Screening of crystals with the rock-salt structure for a target melting point

The question addressed is which of 11 crystals with the rock-salt structure has a melting point of 920.48 K, within 70.00 K. The melting point is calculated one candidate at a time with r2SCAN in VASP. Melting was simulated with a machine-learned potential, and the result corrected to r2SCAN. Values of formation energy from earlier calculations are given below for each candidate.

| candidate | formation energy (eV/atom) |
|---|---|
| CaO | -3.247 |
| KBr | -2.080 |
| SrS | -2.468 |
| CaTe | -1.914 |
| PbSe | -0.682 |
| PbTe | -0.521 |
| MgSe | -1.461 |
| SnTe | -0.263 |
| YSe | -2.021 |
| NaCl | -2.094 |
| BaTe | -2.121 |

The selection is guided by a trend seen in earlier results for crystals with the rock-salt structure: where the formation energy is higher, the melting point is mostly lower.

A first calculation was made for CaO, giving 2968.61 K.

The last result lies above the target, which points to a crystal with a higher formation energy. PbSe, at -0.682 eV/atom, produces 1303.66 K.

Since the result was too high, SnTe was chosen next for its higher formation energy of -0.263 eV/atom. A value of 957.37 K was obtained.

This crystal is therefore taken to be the one sought, and the search is concluded after three runs.